# Share of P replaced by As required for a given lattice parameter b of GaIn5P6 (Pm)

For GaIn5P6 (Pm), the share of P replaced by As is sought at which the lattice parameter b equals 4.2829 Å within 0.0080 Å. All runs use MACE-MPA-0+D3(BJ) in MACE 0.3.16. Runs exist for 0, 33.3, 50, 83.3 and 100 % only.

The first run, at 83.3 %, gives 4.2536 Å.

The result falls short of the target. To find the direction, a second run follows at 33.3 % and yields 4.1748 Å.

The last step went the wrong way, so the next run is on the other side, at 100 %. It gives 4.2808 Å.

Here the result is close enough to 4.2829 Å to fall within the tolerance, which ends the search.